**Searching crystals of space group P4_2/mmc for a target Debye temperature**

Which of 10 crystals of space group P4_2/mmc has a Debye temperature of 234.4 K, within 6.0 K? You calculate the Debye temperature for one candidate at a time with PET-OMat-S in UPET.

Previous calculations supply the volume per atom of all candidates, listed below.

| candidate | volume per atom (Å³) |
|---|---|
| PdS | 19.3 |
| CuO | 11.1 |
| PdSe | 22.6 |
| MnAlCo2 | 11.5 |
| PtS | 19.0 |
| PtSe | 22.2 |
| PdO | 12.9 |
| MnNi2Sb | 14.4 |
| SnSe | 31.2 |
| NiS | 15.8 |

For crystals of space group P4_2/mmc, previous calculations show that volume per atom and Debye temperature mostly move in opposite directions. A larger volume per atom thus points to a lower Debye temperature, and we choose accordingly. For MnAlCo2, the first candidate, you obtain 535.0 K. The result lies above the target. You move to a larger volume per atom and pick SnSe (31.2 Å³), which yields 124.4 K. Since the value falls short of the target, PdSe comes next, with a smaller volume per atom of 22.6 Å³. It gives 161.6 K. That is too low, so the next candidate has a smaller volume per atom: PdS, with 19.3 Å³. It gives 233.8 K. That matches the target of 234.4 K, and the search ends after four runs.